The aim here is to find which of 12 crystals of space group R3m that contain carbon has a maximum zone-centre phonon frequency without LO shift of 824 cm⁻¹ within 10 cm⁻¹, calculating the maximum zone-centre phonon frequency without LO shift with SevenNet-0 in SevenNet for one candidate at a time.

Known values of the mean atomic mass for all candidates are collected in the following table.

```
candidate    mean atomic mass (u)
Si3SnC4                        31
HfTaSiC                       100
Hf3TiC3N                       79
Si6GeSnC6                      31
Si3Sn2Pb2C3                    77
TaSi7C8                        30
ZrTaC                          95
Si8Pb5C                        91
Si7GeC8                        23
TaWCN                          98
Ti2Si3Sn2C3                    45
Al2TeC                         48
```

For crystals of space group R3m that contain carbon, previous results indicate that the maximum zone-centre phonon frequency without LO shift is mostly lower when the mean atomic mass is higher, and the search made use of this. HfTaSiC is taken first, and its maximum zone-centre phonon frequency without LO shift comes to 510 cm⁻¹. Being too low, the result leads to Si7GeC8, a candidate with a lower mean atomic mass of 23 u. Its calculation gives 839 cm⁻¹. A straight line through the last two results puts the target at a mean atomic mass of about 27 u. Of the candidates left, TaSi7C8 comes nearest, at 30 u, and it gives 826 cm⁻¹. This is the crystal the search was looking for, so no further candidates were examined.